## Using biaxial strain in the (001) plane to adjust the density of Si3Ge5Sn2 (Imm2)

Calculations with GFN1-xTB in tblite 0.8.0 are used to answer one question: at which biaxial strain in the (001) plane does Si3Ge5Sn2 (Imm2) reach a density of 4.54 g/cm³, within 0.01 g/cm³? Not every setting can be computed. The runs are limited to -2, -1, 0, +1 and +2 %.

The search begins at 0 %, and this run gives 4.58 g/cm³.

Here the result is too high. Since stretching a crystal usually lowers its density, we can tell where to look rather than guess. The next run uses +1 %, and it yields 4.54 g/cm³. We are now within the tolerance, and the search is complete.